We determine, with MACE-MPA-0+D3(BJ) in MACE 0.3.16, the biaxial strain in the (010) plane at which AgCNO (Cmcm) attains a density of 3.92 g/cm³ to within 0.01 g/cm³. Calculations are available only at -0.8, 0, +0.8 and +1.6 %.

We begin at +0.8 % and obtain 3.97 g/cm³.

With the value too high, the next step follows from physics: stretching a crystal usually lowers its density. Hence +1.6 %, giving 3.93 g/cm³. This is within tolerance of the target, and no further runs are needed.